For H2C11OF4 (P-1), we seek the pressure that brings the volume per atom to 10.3 Å³, allowing a deviation of 0.2 Å³. The values come from UPET calculations with PET-MAD-S 1.6+D3(BJ). Calculations are available at 0, 2, 4 and 6 GPa and at no other settings.

A first calculation is made at 2 GPa and returns 9.6 Å³.

It is known that pressure lowers the volume per atom. Given a value that is too low, the search turns to 0 GPa, where the result is 10.7 Å³. Both 0 GPa and 2 GPa, adjacent in the list of settings, give results on opposite sides of the target of 10.3 Å³, and neither is close enough. The nearer is 0 GPa, with 10.7 Å³. Interpolating linearly between them gives about 0.7 GPa.